The aim is to identify, among 11 crystals that contain titanium, a crystal whose density is 9.01 g/cm³ within 0.20 g/cm³. Candidates are calculated sequentially with PET-MAD-S 1.6, using UPET.

For each candidate, the mean atomic mass is known in advance. The values are as follows.

| candidate | structure | mean atomic mass (u) |
|---|---|---|
| HfTiC2 | R-3m | 62.59 |
| Hf2Ti2C3N | R3m | 62.84 |
| TiSi4C5 | R3m | 22.03 |
| Ti3Pd | Pm-3n | 62.51 |
| TiWPC | R3m | 68.67 |
| Zr2TiC3 | P-3m1 | 44.39 |
| Hf2TiNbN4 | P2/m | 69.22 |
| Ti2P4S | P-6m2 | 35.96 |
| HfTi3O8 | Amm2 | 37.51 |
| TiSnO4 | I4_1md | 38.43 |
| Ti2NbMoC4 | P2/m | 41.58 |

Within crystals that contain titanium, earlier results associate a higher mean atomic mass mostly with a higher density, which guides the choice. For the first candidate, Ti2P4S, the density comes out as 2.73 g/cm³. Since the value falls short of the target, the search moves to a higher mean atomic mass and takes Hf2TiNbN4 (69.22 u). Its result is 10.51 g/cm³. From the last two results, a linear estimate locates the target at a mean atomic mass of about 62.81 u. Hf2Ti2C3N, at 62.84 u, is the closest candidate left and gives 9.34 g/cm³. A straight line through the last two results places the target at a mean atomic mass of about 61.04 u. Of the remaining candidates, Ti3Pd comes closest, at 62.51 u, and gives 6.46 g/cm³. With the value too low, the next choice is HfTiC2, whose mean atomic mass of 62.59 u is higher. The calculation gives 9.14 g/cm³. This meets the target within the tolerance, and the crystal sought is thus identified.